The biaxial strain in the (10-10) plane is varied for ScAlN2 (R3m). The aim is a volume per atom of 12.326 Å³, with a tolerance of 0.020 Å³. Quantum ESPRESSO computes each run with PBEsol. We can run the calculation at -0.75, 0, +0.75 and +1.5 %, and at no other setting.

A run at -0.75 % comes first. It returns 12.219 Å³. The value so far is too low. We know that stretching a crystal usually gives it more volume. The next setting is therefore +0.75 %. It gives 12.434 Å³.

A linear estimate puts the target at about 0.00 %. The closest setting we can use is 0 %. This yields 12.326 Å³. The target of 12.326 Å³ is met within the tolerance. The search stops here.